## ScN (rock salt): solving for the biaxial strain in the (001) plane at a wanted in-plane stress

Calculations with PBEsol in VASP were used to find the biaxial strain in the (001) plane at which the in-plane stress of ScN (rock salt) is 11.5 GPa, within 1.0 GPa. The setting can only take the values -3, -1.5, +1.5 and +3 %.

First run, at +1.5 %: 6.5 GPa.

The last value is too low, and more stretching needs more tensile stress. The next setting is therefore +3 %, with a result of 11.9 GPa.

The target was 11.5 GPa, and this result is within the tolerance, which ends the search.

Interpolated between the runs, 11.5 GPa exactly corresponds to about +2.89 %.